Finding the biaxial strain in the (0001) plane that gives SiO2 (P3_221) the wanted volume per atom

This memo describes a search for the biaxial strain in the (0001) plane at which SiO2 (P3_221) has a volume per atom of 12.60 Å³, within 0.04 Å³. Each run is a calculation with non-SCC DFTB in DFTB+. Only the settings 0, +1.2, +2.4 and +3.6 % can be used for the calculations.

We start at 0 %, which gives 12.29 Å³.

With the result too low, the choice of the next setting follows from the fact that stretching a crystal usually gives it more volume. Running +1.2 % gives 12.59 Å³.

The value falls within the tolerance of the target, which completes the search in two runs.